Using PET-MAD-S 1.6 in UPET, the elastic constant C12 is calculated candidate by candidate until one of the 13 crystals of space group R-3m comes within 4.00 GPa of 121.32 GPa.

The table below lists the mean nearest-neighbour distance of each candidate, taken from earlier calculations.

```
candidate,mean nearest-neighbour distance (Å)
La2CF,2.66
ZrHf3N4,2.26
Nb3Mo2N5,2.17
NaInF4,2.17
Na2HCl,2.60
CuAgSn,2.61
HfTaV4,2.66
TiVSi2,2.46
YTaC2,2.32
MgSiAs2,2.60
Zr4VC5,2.29
MgAl,2.97
HgPb3S4,2.92
```

Guided by earlier results for crystals of space group R-3m, the search assumes that a larger mean nearest-neighbour distance mostly means a lower elastic constant C12.

1. The search begins with YTaC2, which gives 87.47 GPa.
2. The result falls short of the target. Moving to a smaller mean nearest-neighbour distance, the next candidate is Nb3Mo2N5 (2.17 Å), which gives 229.42 GPa.
3. By a linear estimate from the last two results, the target corresponds to a mean nearest-neighbour distance of about 2.28 Å. Among those left, Zr4VC5 is nearest with 2.29 Å. It gives 120.68 GPa.

This is the crystal that was looked for, so the search ends here.